## A search among films that contain scandium for a prescribed minimum direct gap

The question addressed here is which of 9 films that contain scandium has a minimum direct gap of 1.1 eV, within 0.1 eV. The minimum direct gap is calculated with PBEsol in VASP 6.6.1, one candidate at a time. For each candidate, the mean nearest-neighbour distance has been obtained in earlier calculations. These values are as follows.

| candidate | crystal structure | film | mean nearest-neighbour distance (Å) |
|---|---|---|---|
| ScGaN2(11-20) | P3m1 | 5.0 Å | 1.9292 |
| ScInN2(11-20) | P3m1 | 3.5 Å | 2.0194 |
| Sc2GaInO6(10-10) | P-3m1 | 5.8 Å | 1.9920 |
| Sc3InN4(010) | C2/m | 6.4 Å | 2.0811 |
| ScGaO3(100) | C2/m | 18.8 Å | 1.8859 |
| LiScO2(001) | P4_12_12 | 8.2 Å | 1.9182 |
| Sc4InN5(110) | I4/mmm | 6.8 Å | 2.1936 |
| KScO2(11-20) | R-3m | 9.6 Å | 2.1823 |
| Sc2S3(010) | C2/m | 16.4 Å | 2.5027 |

For films that contain scandium, earlier results indicate that the minimum direct gap is mostly smaller where the mean nearest-neighbour distance is larger. The choice of the next candidate follows this.

The search begins with ScGaN2(11-20), which gives 1.6 eV.

This is too high, so a crystal with a larger mean nearest-neighbour distance is taken next: ScInN2(11-20), whose mean nearest-neighbour distance is 2.0194 Å. It gives 1.7 eV.

Against the rule of thumb, ScInN2(11-20) lies further from the target than the previous candidate. The mean nearest-neighbour distance alone therefore does not determine the result, and the search proceeds. As the value exceeds the target, the next candidate is chosen with a larger mean nearest-neighbour distance. This is KScO2(11-20) (2.1823 Å), which yields 2.7 eV.

The result for KScO2(11-20) does not follow the rule of thumb, as it moved away from the target. The mean nearest-neighbour distance is therefore not all that matters, and the search is continued. As the value exceeds the target, the next candidate is chosen with a larger mean nearest-neighbour distance. This is Sc2S3(010) (2.5027 Å), which yields 1.1 eV.

The search is complete, since this crystal meets the target, 1.1 eV.